Goal: a lattice parameter a of 7.9443 Å for ZrRuPb2O6 (Fm-3m), within 0.0050 Å, by varying the pressure. All runs use PBEsol in Quantum ESPRESSO. Calculations can be run at 0, 2, 4 and 8 GPa and at no other settings.

At 0 GPa, the first calculation gives 8.0505 Å.

It is known that pressure usually shortens the lattice parameters. As the value so far is too high, 4 GPa is chosen next and yields 7.9962 Å.

From a straight line through the last two results, the target lies near 7.8 GPa. At 8 GPa, the closest available setting, the result is 7.9463 Å.

This is within the tolerance, so the search ends.